TaW (Cmme): the biaxial strain in the (100) plane needed for a wanted density

Using PET-OMAD-S in UPET 0.3.1, I look for the biaxial strain in the (100) plane at which TaW (Cmme) reaches a density of 18.31 g/cm³, within 0.02 g/cm³. I can run calculations only at the following settings: -1, -0.5, 0, +0.5 and +1 %.

At 0 %, the result is 18.24 g/cm³. So far the result is too low. Because stretching a crystal usually lowers its density, the next run used -0.5 %. It gives 18.32 g/cm³. It matches the target of 18.31 g/cm³ within the tolerance. Search complete. An interpolation between the runs places exactly 18.31 g/cm³ near -0.437 %.